The aim is to find the strain along [001] under uniaxial stress at which the mean nearest-neighbour distance of LiCu2F5 (Cmcm) reaches 1.910 Å, within 0.001 Å. Calculations with PBEsol in the unnamed plane-wave code answer this. Runs were possible only at the settings -1.2, 0, +1.2 and +2.4 %.

A first calculation at 0 % returns 1.912 Å.

The result so far is too high. It is known that stretching a crystal usually moves its atoms apart. The next run therefore uses -1.2 %. It gives 1.910 Å. The result is within the tolerance. No further runs are needed.